## The defect formation energy of carbon interstitials in crystals that contain germanium and the search for a target value

Among 8 carbon interstitials in crystals that contain germanium, we search for one with a defect formation energy of 3.3 eV within 0.1 eV, calculating each candidate separately with PET-MAD-S 1.6 in UPET.

The table below lists the maximum shift of a host atom of every candidate, taken from earlier calculations.

```
candidate  crystal structure                            defect  max. shift of a host atom (Å)
Mo3Ge                  Pm-3n  C interstitial, cell of 33 atoms                          0.507
MoSiGe                  I4mm  C interstitial, cell of 28 atoms                          0.215
Nb3Ge                  Pm-3n  C interstitial, cell of 33 atoms                          0.538
GeSn4C3                  R3m  C interstitial, cell of 33 atoms                          1.839
TaGe2                 P6_222  C interstitial, cell of 28 atoms                          0.277
Ge7C                    P3m1  C interstitial, cell of 33 atoms                          0.740
W3Si5Ge                   Cm  C interstitial, cell of 28 atoms                          0.206
Si4GeC3                 Amm2  C interstitial, cell of 49 atoms                          0.916
```

The choice was guided by earlier results for carbon interstitials in crystals that contain germanium, among which those with a larger maximum shift of a host atom mostly have a lower defect formation energy. We start with the C interstitial in Nb3Ge, which gives a defect formation energy of 1.2 eV. The result is below the target, so we choose a crystal with a smaller maximum shift of a host atom, namely the C interstitial in W3Si5Ge (0.206 Å). It gives 3.8 eV. The last two results give a linear estimate of about 0.270 Å for the maximum shift of a host atom. Among the candidates left, the C interstitial in TaGe2 is closest with 0.277 Å, and its result is 3.3 eV. This crystal meets the target within the tolerance, which ended the search after three runs.